Lattice parameter c of TiO2 (I4_1/amd) as a function of share of O replaced by H

The task is to find the share of O replaced by H at which the lattice parameter c of TiO2 (I4_1/amd) reaches 9.447 Å, within 0.005 Å. PBEsol calculations in the unnamed code provide the answer. The available runs cover 0, 2.78, 5 and 12.5 % and no settings in between.

Starting at 0 %, the result is 9.553 Å. The search opens at the extreme end of the range, and the result there is too high. That leaves settings on one side only. We run 5 % next and obtain 9.467 Å.

The step helps but does not reach the target. The next run, at 12.5 %, gives 9.448 Å. This is close enough to 9.447 Å to meet the tolerance, so no further runs follow.